We look for the share of Sb replaced by As at which the mean nearest-neighbour distance of Ga2In4Sb3P3 (Cm) equals 2.5329 Å, allowing a tolerance of 0.0030 Å. The answer comes from calculations with PBEsol in Quantum ESPRESSO. The data set covers the settings 0, 33.3, 66.7 and 100 % and no others.

Run one is made at 100 %. It gives 2.4777 Å. Run one used an extreme setting and fell short of the target. With only one direction left to try, 66.7 % came next and gave 2.4964 Å. A straight line through the last two runs reaches the target at about 2 %. The nearest available setting is 0 %, which gives 2.5315 Å. This meets the target within the tolerance, and the search stops after three runs.